To find the thickness of a film with (001) faces at which the density of states near the Fermi level of TiNiSi (Pnma) is 1.177 states/eV per atom, within 0.020 states/eV per atom, I ran a series of calculations with PBE in Quantum ESPRESSO. Bear in mind that the calculations can be set up at 3.5, 7, 10.5 and 14.1 Å and at no other settings.

My starting point was 7 Å, and the result there was 1.032 states/eV per atom. This was below the target, but with only one run I could not tell which direction to take, so I tried 10.5 Å next and got 0.833 states/eV per atom. Since the last step made things worse, I went to 3.5 Å on the other side instead, where the result was 1.170 states/eV per atom. Since this lies within the tolerance, the search was complete after three runs.

Below is the full list of those runs, kept in the order in which they were made.

| thickness (Å) | DOS within 0.2 eV of the Fermi level (states/eV per atom) |
|---|---|
| 7 | 1.032 |
| 10.5 | 0.833 |
| 3.5 | 1.170 |